Among 11 crystals that contain cadmium, one with a formation energy of -1.71 eV/atom within 0.06 eV/atom is sought. Candidates are calculated one after another using r2SCAN in VASP. The table below lists the mean nearest-neighbour distance of each candidate, taken from earlier calculations.

```
candidate,mean nearest-neighbour distance (Å)
In2CdSnAs3P (Cm),2.58
CdAu2GeSe4 (Amm2),2.50
CdHgAs4 (F222),2.54
Zn2CdHg3Te6 (Cm),2.73
Cd4Bi6ICl (C2),2.83
Mg4CdSe2S3 (R3m),2.49
CdSn4Te3S2 (I4mm),2.86
MgZnCd2O4 (R3m),2.02
MgZnCd2O4 (P3m1),2.02
Mg2Zn2CdO5 (Imm2),1.99
Cd4HgTeSe4 (Cm),2.67
```

The choice of candidates rests on a trend seen in earlier results for crystals that contain cadmium, where a larger mean nearest-neighbour distance mostly comes with a higher formation energy. Calculated first, CdAu2GeSe4 has a formation energy of -0.16 eV/atom. Since the result is too high, Mg2Zn2CdO5 is chosen next for its smaller mean nearest-neighbour distance (1.99 Å). Its calculation yields -2.05 eV/atom. Since the result is too low, MgZnCd2O4 (R3m) is chosen next for its larger mean nearest-neighbour distance (2.02 Å). Its calculation yields -1.68 eV/atom. This crystal is therefore the one sought, and the search ends.